Among 12 crystals that contain lithium, the one with a band gap of 6.126 eV, within 0.100 eV, was sought by calculating one candidate after another with PBE in CP2K 2026.2. Known from earlier work, the mean nearest-neighbour distance of each candidate appears in the table below.

| candidate | structure | mean nearest-neighbour distance (Å) |
|---|---|---|
| Li2YInO4 | I-4m2 | 2.23 |
| LiAl3 | Cu3Au type | 2.84 |
| Li6AgBiO6 | R-3m | 2.04 |
| Li2TaVS6 | R3 | 2.31 |
| LiScTeS | Pmm2 | 2.52 |
| LiAl | Fd-3m | 2.76 |
| Li2AlInTe4 | I-4 | 2.70 |
| Na3LiH4 | Pm-3m | 2.35 |
| BaLiGaF6 | P312 | 2.03 |
| Li4ZrPbO6 | C2 | 2.10 |
| LiTa2InN4 | I-4m2 | 2.19 |
| Li2TaNbSe6 | R-3 | 2.59 |

Earlier results for crystals that contain lithium show that those with a larger mean nearest-neighbour distance mostly have a smaller band gap, and this guided the choice of candidates.

1. For Li2TaVS6, the first candidate, the calculated band gap is 0.508 eV.
2. The value is too low, which points to a crystal with a smaller mean nearest-neighbour distance, and BaLiGaF6, whose mean nearest-neighbour distance is 2.03 Å, yields 6.114 eV.

This is the crystal the search was looking for, so no further candidates were examined.